We want the in-plane stress of LiGeBO4 (I-4) to come to 3.279 GPa, within 0.300 GPa, by changing the biaxial strain in the (001) plane. Calculations with r2SCAN+D3(BJ) in the unnamed plane-wave code show when it does. The choice is limited to -2.4, -1.2, +1.2 and +2.4 %, the only settings at which runs can be made.

The first run, at -1.2 %, gives -1.660 GPa. The current value is too low. Since more stretching needs more tensile stress, we choose +1.2 %, and the result is 1.658 GPa. Draw a straight line through the last two results: it hits the target near +2.4 %. The nearest setting we can use is +2.4 %, and it gives 3.293 GPa. This meets the target within the tolerance, and the search ends.